Using PBEsol in VASP, runs on Mg6TeSeS4 (P3) are made at several values of biaxial strain in the (0001) plane until the volume per atom comes to 24.04 Å³, within 0.05 Å³. The accessible settings are limited to -3.6, -2.4, -1.2 and 0 %, and the answer is therefore confined to these values.

At 0 %, the result was 24.64 Å³.

Given that stretching a crystal usually gives it more volume, a value that is too high indicates on which side the next setting should lie. Accordingly, −2.4 % was chosen and gave 24.05 Å³. The result agrees with the target of 24.04 Å³ within the tolerance, so no further runs are needed. The search took two runs.